Results of the volume per atom search over crystals of space group P4/mmm that contain oxygen

To find which of 16 crystals of space group P4/mmm that contain oxygen reaches a volume per atom of 10.723 Å³ (within 0.100 Å³), I calculated candidates one after the other using PBE in SIESTA.

For guidance I had the mean atomic mass of all candidates already, as in this table.

| candidate | mean atomic mass (u) |
|---|---|
| BaSr2Ti3O9 | 40.0 |
| SrHf2PbO6 | 74.8 |
| Ba2TaMnO6 | 60.7 |
| Mg2HfSnO6 | 44.2 |
| SrRuO3 | 47.3 |
| NaLiO2 | 15.5 |
| KLaNb2O6 | 46.0 |
| SrTi2PbO6 | 48.7 |
| SrCaHf2O6 | 58.1 |
| TiNbPb2O6 | 65.1 |
| LaYAl2O6 | 37.8 |
| BaSr2Ru3O9 | 50.7 |
| SrZr2PbO6 | 57.3 |
| La2YAlO6 | 49.0 |
| Ca2TaRuO6 | 45.8 |
| Sr2TaAlO6 | 47.9 |

Earlier results for crystals of space group P4/mmm that contain oxygen show that those with a higher mean atomic mass mostly have a larger volume per atom as well, so I used that to guide the choice.

SrTi2PbO6 came first and gave 12.397 Å³.

To bring the value down, I chose LaYAl2O6, with a lower mean atomic mass of 37.8 u, and it gave 10.740 Å³.

Since this is within the tolerance, this crystal is the answer, found after two runs.